# Finding a target minimum direct gap among crystals of two elements

The aim is to find, among 12 crystals of two elements, one with a minimum direct gap of 1.594 eV (tolerance 0.200 eV). Each candidate is calculated in turn with r2SCAN in GPAW 26.7.0. Geometries come from an earlier relaxation with PBEsol. The mean atomic mass of each candidate is already known:

| candidate | structure | mean atomic mass (u) |
|---|---|---|
| CaC2 | I4/mmm | 21.37 |
| Si3Ge | P3m1 | 39.22 |
| Mg2Si | antifluorite | 25.56 |
| BeTe3 | P-42_1m | 97.95 |
| CO2 | P4_12_12 | 14.67 |
| ZrO2 | rutile | 41.07 |
| NaN3 | R-3m | 16.25 |
| CdS | wurtzite | 72.23 |
| ZrO2 | Pca2_1 | 41.07 |
| GaSb | zinc blende | 95.74 |
| SiO2 | P2_12_12_1 | 20.03 |
| RuSi | P2_13 | 64.58 |

For crystals of two elements, previous results show a trend: higher mean atomic mass, mostly smaller minimum direct gap. The choice of candidates follows it.

1. The first run, for SiO2, gives 6.277 eV.
2. The result is too high. CdS, whose mean atomic mass is 72.23 u and so higher, gives 1.650 eV.

This crystal meets the target within the tolerance. Total: two runs.